Calculations with r2SCAN in VASP 6.6.1 were run one candidate at a time to find which of 14 crystals of four elements gives a Young's modulus of 274.7 GPa within 10.0 GPa.

The table below records the formation energy of each candidate, as obtained in earlier calculations.

| candidate | structure | formation energy (eV/atom) |
|---|---|---|
| Mg2ScCuS4 | I-42m | -1.48 |
| ZrTiAl4O10 | Amm2 | -3.38 |
| BaGe2PbO6 | Fm-3m | -1.94 |
| AlInSbAs | Pm | -0.33 |
| K2GeSnSb2 | P3m1 | -0.37 |
| Mg2AlCuS4 | I-42m | -1.31 |
| BaCaZr2O6 | P4/mmm | -3.55 |
| BaZr2PbO6 | P4/mmm | -3.18 |
| Ba2TiNbO6 | Fm-3m | -3.33 |
| Ba2YNbO6 | Fm-3m | -3.45 |
| Al4Co2AgRu | I4/mmm | -0.45 |
| Ba2HfTiO6 | Fm-3m | -3.60 |
| In2Ag2Te3Se | C2 | -0.41 |
| LaNbSi2O8 | I-4m2 | -3.07 |

For crystals of four elements, earlier results indicated that the Young's modulus was mostly lower where the formation energy was higher. The search made use of this.

The initial candidate, Al4Co2AgRu, yielded a Young's modulus of 257.1 GPa.

With the result too low, the search moved to a lower formation energy: Mg2AlCuS4 (-1.31 eV/atom), which gave 71.3 GPa.

For Mg2AlCuS4, the value went the wrong way despite the formation energy. Other factors evidently played a part, and the search went on. To bring the value up, a lower formation energy was needed. BaCaZr2O6, at -3.55 eV/atom, was calculated and returned 220.3 GPa.

Since the value fell short of the target, Ba2HfTiO6 was chosen for its lower formation energy of -3.60 eV/atom. The result was 278.7 GPa.

This crystal matched the requirement, and the search ended after four runs.